### Step by step: matching a target elastic constant C13 among crystals that contain calcium

Our goal is a crystal with an elastic constant C13 of 42.9 GPa, within 3.0 GPa, chosen from 11 crystals that contain calcium. The calculations use SevenNet-l3i5 in SevenNet, and we run them for one candidate at a time.

The table below lists the mean nearest-neighbour distance of each candidate, known from earlier calculations.

```
candidate   structure  mean nearest-neighbour distance (Å)
BaCaZr2O6      P4/mmm                                2.264
Ca2ZnCdO4      P4/mmm                                2.343
CaSc2TiO6          R3                                2.033
CaSn2PbO6      P4/mmm                                2.210
BaCaSn2O6      P4/mmm                                2.220
Ca2ZnCdS4      P4/mmm                                2.774
Sr2CaHf3O9     P4/mmm                                2.230
CaZn5O6         P-4m2                                2.032
Ca2TaAlO6      P4/mmm                                2.053
BaCaHf2O6      P4/mmm                                2.246
Ca3Ag2         P4/mbm                                3.136
```

Among crystals that contain calcium, a larger mean nearest-neighbour distance mostly goes together with a lower elastic constant C13, as earlier results show. This gives us a useful hint for choosing the next candidate. We start with CaSc2TiO6, whose elastic constant C13 comes out as 93.2 GPa. To bring the value down, a crystal with a larger mean nearest-neighbour distance is needed. Ca2ZnCdO4, with a mean nearest-neighbour distance of 2.343 Å, gives 80.2 GPa. The result is above the target. Moving to a larger mean nearest-neighbour distance leads to Ca2ZnCdS4, whose mean nearest-neighbour distance is 2.774 Å. The calculation gives 34.0 GPa. The search has now run its course without finding the crystal it was looking for. Based on the results and the rule we followed, the mean nearest-neighbour distance of that crystal should lie between 2.343 Å and 2.774 Å. The remaining candidates all lie outside this range. For reference, the closest result was that of Ca2ZnCdS4, at 34.0 GPa.